### Data on ZrTiO4 (I-4m2): maximum zone-centre phonon frequency without LO shift versus biaxial strain in the (001) plane

Calculations with PBE in Quantum ESPRESSO were used to determine at which biaxial strain in the (001) plane the maximum zone-centre phonon frequency without LO shift of ZrTiO4 (I-4m2) comes to 602.14 cm⁻¹, within 3.00 cm⁻¹. Runs are available at 0, +1.5, +3 and +4.5 % and at no other settings, which means the setting in question can only be one of these.

The initial run is made at 0 % and gives 632.90 cm⁻¹. The first run sat at one end of the available settings, and its value came out too high. That left settings on one side only, so the search moved to +3 %, which gave 570.19 cm⁻¹. Drawing a straight line through the two most recent points puts the target at roughly +1.5 %, and the run at +1.5 %, the nearest available setting, yields 602.10 cm⁻¹. The result is within the tolerance of the target, which concludes the search.